The target is a band gap of 1.465 eV, within 0.080 eV, and the candidates are 11 crystals of space group I-4m2. Calculations with MS2 in VASP are run for one of them at a time. The geometry of each crystal comes from an earlier relaxation with PBEsol.

We already know the mean atomic mass of all candidates, as follows.

| candidate | mean atomic mass (u) |
|---|---|
| BaCu4PbO4 | 66 |
| HfSi2GeO8 | 36 |
| BaNbMnAs2 | 87 |
| BaCaCu4O4 | 50 |
| Mg4SbNCl2 | 38 |
| HfSi2SnO8 | 40 |
| FeCoNi2 | 58 |
| GaIn2Sb3 | 111 |
| BaSrCu4O4 | 54 |
| LaEuV2O8 | 43 |
| AlIn2Sb3 | 104 |

For crystals of space group I-4m2, earlier results suggest that where the mean atomic mass is higher, the band gap is mostly smaller. That points us toward the next candidate.

First we calculate AlIn2Sb3 and obtain 0.612 eV.

We are below the target, so we move to a lower mean atomic mass and take BaNbMnAs2 (87 u). The result is 0.000 eV.

The result for BaNbMnAs2 moved away from the target, against the rule of thumb, so the mean atomic mass is not all that counts. We continue with the search. We are below the target, so we move to a lower mean atomic mass and take BaCaCu4O4 (50 u). The result is 1.520 eV.

This is the crystal we were looking for, and the search ends here.